# The maximum zone-centre phonon frequency without LO shift of NbB2 (P6/mmm) as a function of pressure

At which pressure does the maximum zone-centre phonon frequency without LO shift of NbB2 (P6/mmm) come to 781.64 cm⁻¹, within 2.00 cm⁻¹? We answer this with PET-OMAD-S calculations in UPET. Runs are available at 0, 2, 4, 6 and 8 GPa and at no other setting.

A first calculation at 0 GPa gives 763.53 cm⁻¹. The opening run at the edge of the range returns a value below the target. That leaves settings on one side only, and 4 GPa comes next, with a result of 780.67 cm⁻¹. The value is close enough to the target, so the search concludes after two runs.